This search targets a minimum direct gap of 4.333 eV, within 0.004 eV, for CaO (rock salt). The variable is the thickness of a film with (001) faces, and HSE06@PBE calculations in GPAW supply each value. Before these calculations, the crystal structures had been relaxed with PBE. We restrict the runs to 4.8, 9.7, 14.5 and 19.4 Å, and no intermediate settings are computed.

The first run, at 4.8 Å, gives 4.010 eV.

With the first run at the edge of the range and its value too low, every remaining candidate lies on one side. The search turns to 14.5 Å and obtains 4.324 eV.

The last step helps but does not reach the target. Moving on to 19.4 Å yields 4.333 eV.

With this result inside the tolerance, the search concludes.

For reference, the table below gives the full sequence of runs described so far.

\begin{tabular}{lr}
\hline
thickness (Å) & minimum direct gap (eV) \\
\hline
4.8 & 4.010 \\
14.5 & 4.324 \\
19.4 & 4.333 \\
\hline
\end{tabular}